Our task is to find, among 11 crystals with the Heusler structure that contain ruthenium, a crystal whose Debye temperature is 410.1 K, within 10.0 K. We use PET-MAD-S 1.6 in UPET 0.3.1 and calculate one candidate after another.

From earlier calculations we already know the mean nearest-neighbour distance of each candidate. Here they are:

```
candidate  mean nearest-neighbour distance (Å)
TiAlRu2                                 2.6214
RuWMo2                                  2.7076
NbAgRu2                                 2.6954
AlCuRu2                                 2.5647
Al2RhRu                                 2.5832
TiTaRu2                                 2.7061
RuWGe2                                  2.6509
Al2NiRu                                 2.5299
Ru2SiGe                                 2.5649
TaAlRu2                                 2.6625
Al2CoRu                                 2.5210
```

We can use a trend seen in earlier results for crystals with the Heusler structure that contain ruthenium. Those with a larger mean nearest-neighbour distance mostly have a lower Debye temperature, which tells us where to look.

We begin with NbAgRu2, and the result is 315.2 K. We are below the target, which points to a smaller mean nearest-neighbour distance. The next candidate is TiAlRu2, with a mean nearest-neighbour distance of 2.6214 Å, and it gives 473.6 K. The linear estimate from the last two results is a mean nearest-neighbour distance of about 2.6511 Å. Among those left, RuWGe2 is nearest at 2.6509 Å, and its result is 322.8 K. This search ends without finding the crystal we wanted. According to the results so far and the rule we used to choose candidates, its mean nearest-neighbour distance should lie between 2.6214 Å and 2.6509 Å. None of the untried candidates has a mean nearest-neighbour distance in that range. Over all three runs, the closest result was the one for TiAlRu2, at 473.6 K.